Setting the mean nearest-neighbour distance of Al2In2S3O3 (R3) through the pressure

The task was to find, by calculation with MACE-MPA-0 in MACE, the pressure at which Al2In2S3O3 (R3) has a mean nearest-neighbour distance of 2.1016 Å within 0.0040 Å. Keep in mind that we can run it at 0, 5, 10 and 15 GPa, and at no other setting.

Starting at 0 GPa, the result was 2.1621 Å. The value so far is too high. Since pressure usually brings the atoms closer together, the next setting belongs on the side that corrects this, so I tried 10 GPa, which gives 2.0988 Å. That meets the target within the tolerance, so there was no need to go further. In all, the search used two runs. Between the runs, an interpolation puts exactly 2.1016 Å at about 9.56 GPa.